At what strain along [010] under uniaxial stress would the volume per atom of Ta2Ni5Pd5 (Pmmm) reach 14.029 Å³, within 0.007 Å³? Calculations with BEEF-vdW in VASP 6.6.1 were used to find out. Only a fixed set of settings was available for the simulations: -3, -2, -1 and 0 %.

The initial run was made at -3 % and gave 13.948 Å³.

The value so far was too low. Since stretching a crystal usually gives it more volume, the next run used -1 %, which gave 14.012 Å³.

Drawing a straight line through the two latest results suggested about -0.5 %. The nearest setting, 0 %, gave 14.048 Å³.

The target of 14.029 Å³ lay between the results for -1 % and 0 %, two neighbouring settings, but neither came within the tolerance. The closer of the two was -1 %, at 14.012 Å³. A straight line between the two results reached the target at about -0.5 %.